### Matching a wanted minimum direct gap within a set of crystals that contain tantalum

Among 12 crystals that contain tantalum, one with a minimum direct gap of 4.731 eV, within 0.100 eV, is sought. Calculations with r2SCAN in GPAW 26.7.0 are run one candidate at a time. The formation energy of every candidate is known from earlier calculations. We list them below.

```
candidate	structure	formation energy (eV/atom)
LaTaO4	Cmmm	-3.2429
K6TaNbSe8	R3	-1.3329
Ba2TaBiO6	Amm2	-2.6256
LaTaPb2O6	P4/mmm	-2.0978
ScTaO4	I-4m2	-3.4501
LaYTa2O8	C2	-3.5230
YTaS4	C2/c	-1.6122
TaVMoO8	Cm	-2.4787
TaAlFe2	Heusler	-0.2779
TaCu3Se4	I-42m	-0.4487
Li7TaAs4	C2/c	-0.8152
TaNbAl2O8	P2	-3.1315
```

Earlier results for crystals that contain tantalum show a trend. Those with a higher formation energy mostly have a smaller minimum direct gap. We use this to guide the choice.

For TaVMoO8, the first candidate, the calculated minimum direct gap is 1.797 eV. The value falls short of the target. LaYTa2O8, whose formation energy is lower at -3.5230 eV/atom, is calculated next. It gives 4.711 eV. The result is close enough to the target of 4.731 eV. This crystal is the answer, found after two runs.